Target: a band gap of 1.19 eV, within 0.09 eV. Candidates: 13 crystals that contain gallium. Method: TPSS in VASP, one crystal per run. From earlier calculations, the volume per atom of each candidate is already known:

| candidate | structure | volume per atom (Å³) |
|---|---|---|
| Ga5InN6 | Pm | 12.29 |
| Ga3AlAs4 | P-43m | 23.26 |
| Sc2AlGaO6 | R3 | 10.38 |
| GaP | rock salt | 16.91 |
| Ga3InN4 | P3m1 | 12.65 |
| Al2GaAs2P | P3m1 | 22.36 |
| GaIn7N8 | Pmm2 | 15.42 |
| MnGaNi2 | I4/mmm | 11.76 |
| Al2Ga3InN6 | Pm | 11.89 |
| Ga2O3 | C2/m | 10.75 |
| GaAl3As4 | P-43m | 23.25 |
| GaInAs2 | P-4m2 | 26.17 |
| GaInAsP | P3m1 | 24.78 |

For crystals that contain gallium, previous results indicate that the band gap mostly falls as the volume per atom rises: a larger volume per atom tends to mean a smaller band gap. The choice of candidate follows this trend.

Run 1: Ga3AlAs4, giving 0.83 eV. The result falls short, so we pick Al2GaAs2P, with a smaller volume per atom of 22.36 Å³. Its result is 1.34 eV. Too high. We move to a crystal with a larger volume per atom, namely GaAl3As4 (23.25 Å³), which gives 1.20 eV. This crystal falls within the tolerance of the target, so the search ends with it.